# Finding the biaxial strain in the (0001) plane that gives GeSn2Te3 (P-3m1) the strain normal to the plane we want

This example shows how to search for the biaxial strain in the (0001) plane that brings the strain normal to the plane of GeSn2Te3 (P-3m1) to -2.68 %, within 0.20 %. Each run is an MS2 calculation in VASP 6.6.1. Each calculation has to use one of the settings listed here: -2, -1, +1 and +2 %.

Starting at -2 %, we obtain 1.98 %. At the moment the value is too high. It helps to recall that a crystal that is stretched in a plane usually gets thinner across it. Following this, we choose +1 %, and the result is -1.01 %. Fitting a straight line to the last two runs puts the target at about +2.7 %. Running at the nearest available setting, +2 %, we obtain -2.61 %. This lies within the tolerance, so the search is finished after three runs.

For reference, here are all of the runs from this example, in the order we made them.

| strain (%) | normal strain (%) |
|---|---|
| -2 | 1.98 |
| 1 | -1.01 |
| 2 | -2.61 |